Search over biaxial strain in the (001) plane for a chosen density of VPt2Si3 (Pmc2_1)

This section searches for the biaxial strain in the (001) plane at which VPt2Si3 (Pmc2_1) has a density of 10.30 g/cm³, within 0.02 g/cm³. The runs use LDA in VASP 6.6.1. The data set covers 0, +1, +2 and +3 % and no intermediate settings.

Starting at 0 % gives a value of 10.44 g/cm³.
The value so far is too high. Since stretching a crystal usually lowers its density, the next run uses +1 %, which gives 10.31 g/cm³.
This is within the tolerance, so the search ends here.